**Films with (11-20) faces that contain tin: selection by electron affinity**

Among 12 films with (11-20) faces that contain tin, one is sought whose electron affinity lies within 0.05 eV of 3.31 eV. The electron affinity is obtained candidate by candidate from PBEsol calculations in the unnamed code.

For each candidate, the band gap has already been calculated. The values are as follows.

```
candidate,crystal structure,film,band gap (eV)
Si3Sn(11-20),P3m1,"8.0 Å, H-capped",1.46
Si2GeSn(11-20),P3m1,"4.1 Å, H-capped",2.72
SiGe2Sn(11-20),P3m1,"4.1 Å, H-capped",2.49
Ge2Sn(11-20),P3m1,"8.5 Å, H-capped",0.69
CaSnO3(11-20),R-3,5.5 Å,2.29
CdSnSb2(11-20),R3m,4.6 Å,0.69
GeSnTe2(11-20),R3m,8.6 Å,0.45
GeSn5C4(11-20),R3m,7.5 Å,0.41
Ge2Sn3C(11-20),P3m1,4.1 Å,0.41
SiGe3Sn2(11-20),P3m1,"8.4 Å, H-capped",0.87
GeSnTeSe(11-20),R3m,4.2 Å,0.80
MgSnAs2(11-20),R3m,8.6 Å,0.59
```

Within films with (11-20) faces that contain tin, earlier work shows that a smaller electron affinity is mostly found together with a larger band gap, and candidates are chosen accordingly.

The first candidate is Ge2Sn3C(11-20), with an electron affinity of 4.15 eV. The value lies above the target, so Si3Sn(11-20), whose band gap of 1.46 eV is larger, is calculated next, giving 3.29 eV. This crystal meets the target within the tolerance and is the one sought, found after two runs.